# Determination of the strain along [1-100] under uniaxial stress yielding a specified uniaxial stress for YGaIn2O6 (R3)

The question is at which strain along [1-100] under uniaxial stress the uniaxial stress of YGaIn2O6 (R3) comes to 3.141 GPa, within 0.300 GPa. It was answered by calculations with PET-OMat-S+D3(BJ) using UPET. Only the values -2, -1, +1 and +2 % can be sampled in the calculations.

A first run was made at -2 % and gave -3.530 GPa. The result up to this point was too low. This, together with the fact that more stretching needs more tensile stress, led to -1 % being calculated next, and -1.776 GPa was obtained. According to a straight line through the two latest results, the target lies at about +1.8 %. At +2 %, the nearest possible setting, 3.209 GPa was obtained. At +2 %, the result of 3.209 GPa satisfies the target of 3.141 GPa, so that three runs sufficed.